The aim is to find which of 14 crystals that contain aluminium has a band gap of 1.455 eV, within 0.200 eV, calculating one candidate at a time with rSCAN in VASP 6.6.1. As input, the calculations used structures previously relaxed with PBEsol. For all candidates the mean atomic mass is known in advance, as the table shows.

```
candidate           mean atomic mass (u)
YScAl2O6 (R3)                      28.38
ScTaNbAlO8 (P2)                    39.48
Sc3Ta3Al2N2 (Amm2)                 75.97
AlGa7Bi8 (P-4m2)                  136.68
AlBiO3 (R3c)                       56.79
LuScAl2O6 (P-3m1)                  36.99
AlIn2Sb2P (I-4m2)                  88.52
InAlN2 (P3m1)                      42.45
AlAg12SiSb2 (Fmm2)                 99.56
ZrHfAl4C5 (R3m)                    39.79
AlIn3P4 (P3m1)                     61.92
Al2O3 (R-3c)                       20.39
Ta2AlGa (Pmmm)                    114.65
AlGa2As3 (P3m1)                    65.20
```

Guiding the choice is a rule from earlier results for crystals that contain aluminium: as mean atomic mass rises, band gap mostly falls. A first calculation on ScTaNbAlO8 yields 3.787 eV. Since the result is above the target, Sc3Ta3Al2N2 is chosen next for its higher mean atomic mass of 75.97 u. Its result is 0.000 eV. From the last two results, a straight line points to a mean atomic mass of about 61.95 u. Closest to that is AlIn3P4, with 61.92 u, which gives 1.583 eV. This crystal is the one that was looked for, and the search ends here.